Aim of this series: the biaxial strain in the (001) plane giving KZnF3 (cubic perovskite) a minimum direct gap of 5.37 eV within 0.01 eV, found from runs with AM05 in VASP. We could run the calculations at -0.5, 0, +0.5 and +1 %, and at no other settings.

A first calculation at 0 % gave 5.42 eV. Too high. With only one point the direction was not known, so a second run followed at +1 %, giving 5.32 eV. A linear estimate placed the target at about +0.50 %. The run was made at +0.5 % instead, as the nearest possible setting, and gave 5.37 eV. That met the target within the tolerance. The search was closed after three runs.